Among 9 crystals that contain sulfur, we look for one with a Fermi velocity of 3.547 ×10⁵ m/s, within 0.100 ×10⁵ m/s, calculating the Fermi velocity with BLYP in Quantum ESPRESSO 7.5 for one candidate at a time. The crystal structures had been relaxed with PBEsol before these calculations. Below, the candidates are listed together with their known mean atomic mass.

| candidate | structure | mean atomic mass (u) |
|---|---|---|
| TiS | wurtzite | 39.96 |
| MnWSeS | P3m1 | 87.45 |
| MnMoSeS | P3m1 | 65.48 |
| MnCrSeS | P3m1 | 54.49 |
| CuS | P4_2/mmc | 47.80 |
| LuS | NiAs type | 103.52 |
| TiS | NiAs type | 39.96 |
| TiS | WC type | 39.96 |
| MnBiSeS | P3m1 | 93.74 |

We are guided by earlier results for crystals that contain sulfur, in which a higher mean atomic mass mostly came with a higher Fermi velocity. First in line is TiS (WC type). Its Fermi velocity is 2.365 ×10⁵ m/s. The result falls short of the target, which points to a higher mean atomic mass. We therefore take MnMoSeS (65.48 u) and obtain 3.424 ×10⁵ m/s. This is too low, so we turn to a crystal with a higher mean atomic mass: MnWSeS, whose mean atomic mass is 87.45 u. It gives 3.553 ×10⁵ m/s. This is within the tolerance of the target value, so this crystal is the one we were looking for, found after three runs.